### Finding the biaxial strain in the (001) plane at which TiMo2SnS8 (C2/m) reaches a target density

At which biaxial strain in the (001) plane does the density of TiMo2SnS8 (C2/m) reach 4.08 g/cm³, within 0.01 g/cm³? Runs with PET-OMat-S in UPET answer this. The choice is limited to -0.8, 0, +0.8 and +1.6 %, since calculations are possible at these settings and at no others.

The search begins at +0.8 %, with a result of 3.99 g/cm³.

It is known that stretching a crystal usually lowers its density. Because the current value is too low, the next run used −0.8 % and obtained 4.08 g/cm³.

That result is within the tolerance, and the search stops after two runs.